To find a crystal with a minimum direct gap of 1.05 eV, within 0.10 eV, among 11 crystals of four elements, the candidates are calculated successively with PBE in VASP 6.6.1. The table below lists the formation energy of each candidate, taken from earlier calculations.

\begin{tabular}{lrr}
\hline
candidate & structure & formation energy (eV/atom) \\
\hline
Mg6ZnGeSe8 & C2/m & -0.991 \\
La2TiPbO6 & I4/m & -2.684 \\
CaPtB2O6 & R-3 & -2.058 \\
MgZn2GeO4 & P3m1 & -1.535 \\
K2Ca2BiAs & P4mm & -0.768 \\
Mg2Cd4TeS5 & P3m1 & -0.796 \\
ZnCdGeO4 & Pmma & -1.355 \\
AlIn4As2P3 & R3m & -0.282 \\
Rb2ZrWCl6 & P-3m1 & -1.318 \\
BaHf2SnO6 & P4/mmm & -2.911 \\
LiAlW2O8 & P2 & -2.354 \\
\hline
\end{tabular}

Among crystals of four elements, a higher formation energy has in earlier results mostly gone together with a smaller minimum direct gap. The search draws on this tendency.

The first calculation, for La2TiPbO6, gives a minimum direct gap of 1.68 eV. To lower the result, the search moves to a higher formation energy, selecting LiAlW2O8 (−2.354 eV/atom). The value obtained is 3.15 eV. The result for LiAlW2O8 has moved away from the target, contrary to the rule of thumb, which indicates that the formation energy is not the only factor involved. The search nonetheless continues. Being too high, this value points to a crystal with a higher formation energy. K2Ca2BiAs, with −0.768 eV/atom, is calculated next and gives 0.99 eV. This crystal is therefore the one sought, and the search ends.